**Ti8N5 (P-4m2): volume per atom against biaxial strain in the (100) plane**

At which biaxial strain in the (100) plane does the volume per atom of Ti8N5 (P-4m2) reach 11.130 Å³, within 0.020 Å³? Calculations with PBEsol in VASP answer this. The settings available for runs are -1.5, -0.75, 0, +0.75 and +1.5 %, and no others.

At 0 %, the first run yields 11.325 Å³.

The current value is too high. The next setting follows from physics, because stretching a crystal usually gives it more volume. We choose −0.75 %. It yields 11.223 Å³.

The last two runs, joined by a straight line, hit the target near −1.43 %. The closest available setting is −1.5 %, which gives 11.122 Å³.

This is within the tolerance of the target, 11.130 Å³. The search ends here, after three runs.